It is to be determined which of 13 crystals that contain aluminium reaches an effective hole mass of 0.340 mₑ, with a tolerance of 0.060 mₑ. The calculations are run one candidate at a time in CP2K, with PBE. The calculations were done on structures that had previously been relaxed with PBEsol. The minimum direct gap of each candidate, known from earlier calculations, is listed in the table below.

```
candidate          minimum direct gap (eV)
Al2InB5N8 (I-4m2)                     3.13
Al4InSb2As3 (R3m)                     0.46
Al7SbAs6 (R3m)                        0.86
Sc2AlInN4 (R3m)                       1.61
Y2Al3Ga3N8 (Pm)                       2.56
Sc2AlBiO6 (R3)                        2.97
YAl2InO6 (Cm)                         3.17
Al7InN8 (P3m1)                        1.49
AlGa4As5 (R3m)                        0.63
LaScAlInO6 (I-4)                      1.98
AlGaIn2Se6 (Cm)                       1.17
AlGa4InP6 (R3)                        1.31
Sc3Zn2AlO8 (R-3m)                     3.34
```

Among crystals that contain aluminium, a larger minimum direct gap has mostly been found together with a larger effective hole mass in earlier results. The choice of the next candidate was guided by this. First, Al7InN8 is tried, giving 0.795 mₑ. With the result above the target, AlGaIn2Se6 is calculated next, as its minimum direct gap of 1.17 eV is smaller. This yields 0.575 mₑ. Following a straight line through the last two results, a minimum direct gap of about 0.83 eV should fit. Al7SbAs6, with 0.86 eV, is the nearest remaining and gives 0.301 mₑ. This crystal matches the target of 0.340 mₑ within the tolerance and is taken as the result of the search.